### Change in volume per atom across point defects in crystals that contain selenium: finding a match to the target

Among 11 point defects in crystals that contain selenium, I looked for one with a change in volume per atom of 0.520 % (within 0.100 %), calculating the candidates one after another with SevenNet-0 in SevenNet.

The candidates and their distances to the site's neighbours, as obtained in earlier calculations, are as follows:

| candidate | crystal structure | defect | mean distance to neighbours (Å) |
|---|---|---|---|
| Mg2Mn3AlSe8 | R-3m | Cu-doped, cell of 28 atoms | 2.46 |
| SnPb4Te2Se3 | Cm | I-doped, cell of 30 atoms | 3.41 |
| Mg3SeO2 | P-3m1 | N-doped, cell of 24 atoms | 2.18 |
| Mg2TeSe | Pmn2_1 | S-doped, cell of 32 atoms | 2.50 |
| CdPb2SeS2 | P3m1 | Bi-doped, cell of 24 atoms | 2.91 |
| Zn5Se2S3 | R3m | 6.67% Ga | 2.42 |
| Zn2TeSe | P-4m2 | P-doped, cell of 32 atoms | 2.34 |
| ScZrAgSe4 | Imma | Al-doped, cell of 28 atoms | 2.61 |
| Cd2TeSe | P3m1 | Sb-doped, cell of 36 atoms | 2.78 |
| CdPbSeS | R3m | Zn-doped, cell of 28 atoms | 2.88 |
| ZnCd4Se5 | I-4m2 | 20% P | 2.55 |

The choice of candidates is guided by earlier results for point defects in crystals that contain selenium, in which a larger distance to the site's neighbours has mostly gone together with a larger change in volume per atom.

Bi-doped CdPb2SeS2 was calculated first and gives a change in volume per atom of 1.875 %. The result is too high, so a crystal whose distance to the site's neighbours is smaller comes next. That is Al-doped ScZrAgSe4 (2.61 Å), which gives -1.205 %. Drawing a straight line through the two most recent results suggests a distance to the site's neighbours near 2.78 Å, so the next candidate is Sb-doped Cd2TeSe, with 2.78 Å, which yields 1.211 %. Going by the results so far and the rule that guided the search, the crystal we want should have a distance to the site's neighbours somewhere between 2.61 Å and 2.78 Å, but none of the candidates still untried falls in that range. The closest result came from Sb-doped Cd2TeSe, at 1.211 %, so this is where the search ends after three runs.